Computational search for a given density of states near the Fermi level in crystals that contain tantalum

Among 9 crystals that contain tantalum, one with a density of states near the Fermi level of 2.21 states/eV per atom, within 0.03 states/eV per atom, is sought. The density of states near the Fermi level is calculated for one candidate at a time at the r2SCAN level with GPAW.

Known values of the mean atomic mass are given for all candidates in the following table.

```
candidate     structure  mean atomic mass (u)
Ti2TaAlW4        P4/mmm                   130
TiTaSi2            Pmm2                    71
Ta2Nb3As5          C2/m                   102
Hf2Ta2NbC5         Imm2                    87
Cs2TaBr6          Fm-3m                   103
Ta2NbIr         Heusler                   162
HfTa2       cubic Laves                   180
TiTaN2             Imm2                    64
Ta3NbRu4           Pmmm                   130
```

For crystals that contain tantalum, it is known from earlier results that the density of states near the Fermi level is mostly higher where the mean atomic mass is higher. This relation is applied when candidates are chosen.

The first candidate, TiTaN2, yields a density of states near the Fermi level of 0.66 states/eV per atom. As the result is too low, Ta2NbIr is calculated next, its mean atomic mass of 162 u being higher. It yields 0.38 states/eV per atom. For Ta2NbIr, the deviation from the target increases rather than decreases, which shows that the mean atomic mass is not all that matters. The search proceeds. As the result is too low, HfTa2 is calculated next, its mean atomic mass of 180 u being higher. It yields 2.21 states/eV per atom. This result is within the tolerance, so this crystal was identified as the one sought.